Tuning the density of Al2Ga2Se3S (P3m1) by pressure

The task is to locate the pressure for which the density of Al2Ga2Se3S (P3m1) equals 4.595 g/cm³, with a tolerance of 0.030 g/cm³. All runs use PBE+D3(BJ) in the unnamed plane-wave code. Because the runs were restricted to 0, 1.5, 3 and 6 GPa, intermediate settings are not considered here.

The search begins at 3 GPa, where the result is 4.364 g/cm³.

It is known that pressure raises the density. With the current value too low, the search therefore continues at 6 GPa, where the result is 4.588 g/cm³. This lies within the tolerance, and the search ends.